In2AsP (P-4m2): finding the strain along [001] under uniaxial stress that gives a chosen transverse strain

The aim here is to find the strain along [001] under uniaxial stress that gives In2AsP (P-4m2) a transverse strain of -0.83 %, within 0.08 %. I ran the calculations with GFN1-xTB in tblite. Runs can be done at -2, -1, +1 and +2 % and at no other setting.

My first run was at -1 %. It gave 0.40 %. At this point the result was too high. It is known that a crystal that is stretched in one direction usually shrinks across it, and that told me which side to search on. The next setting was +2 %, with a result of -0.78 %. Since this lies within the tolerance, no further runs were needed. The search took two runs in total.